### The strain normal to the plane of SnSeS (P3m1) as a function of biaxial strain in the (0001) plane

To pin down the biaxial strain in the (0001) plane at which SnSeS (P3m1) had a strain normal to the plane of -2.779 %, within 0.200 %, a series of PBE+D3(BJ) runs was made in the unnamed plane-wave code. Only a fixed set of settings was available for the simulations: -2.4, -1.2, +1.2 and +2.4 %.

At +1.2 %, the starting point, the result was -1.283 %. With the current value too high, the search drew on a basic fact: a crystal that is stretched in a plane usually gets thinner across it. Following it, the next run was made at +2.4 % and gave -2.711 %. This matched -2.779 % closely enough, and the search was complete.